**Identification of a crystal with a specified Fermi velocity among crystals of space group Pmm2**

This search concerns 9 crystals of space group Pmm2, of which one with a Fermi velocity within 0.040 ×10⁵ m/s of 2.855 ×10⁵ m/s is to be found. Each candidate is evaluated separately in VASP with LAK.

The volume per atom of each candidate is known from earlier calculations and is listed below.

```
candidate  volume per atom (Å³)
PtRu3                      14.5
TiWC2                      10.9
BSi2N                      10.9
TiVN2                       9.4
NbWC2                      11.2
NiRu3                      13.4
VWC2                       10.1
CoNiSiGe                   12.2
TaWC2                      11.2
```

The choice of candidates is guided by earlier results for crystals of space group Pmm2, in which a larger volume per atom mostly goes with a higher Fermi velocity.

1. A first calculation for CoNiSiGe gave a Fermi velocity of 3.094 ×10⁵ m/s.
2. Since the value was above the target, NbWC2 was tried next, with a smaller volume per atom of 11.2 Å³. The result was 3.578 ×10⁵ m/s.
3. Contrary to expectation, NbWC2 gave a result further from the target, so the volume per atom cannot serve as the sole guide. Further candidates are considered. To bring the value down, the search moved to a smaller volume per atom: TiWC2, with 10.9 Å³, gave 2.849 ×10⁵ m/s.

The result lies within the tolerance, and the crystal is taken as the one that was looked for.